Here the target is a lattice parameter a of 10.522 Å for NaMnPO4 (Pnma), within 0.030 Å, and the quantity we vary is the pressure. Calculations are done with MACE-MPA-0 in MACE. Keep in mind that calculations are available only at 0, 3, 6, 9 and 12 GPa, so the answer has to be one of these settings.

Starting at 0 GPa, we find 10.671 Å. So far the result is too high. Recall that pressure usually shortens the lattice parameters. Following that, we try 6 GPa next and obtain 10.410 Å. A straight line through the last two runs reaches the target at about 3.4 GPa. The nearest available setting is 3 GPa, which gives 10.536 Å. The run at 3 GPa gives 10.536 Å and meets the target of 10.522 Å, after three runs.

The table below lists all runs described above, in the order in which they were made.

```
pressure (GPa)   a (Å)
0               10.671
6               10.410
3               10.536
```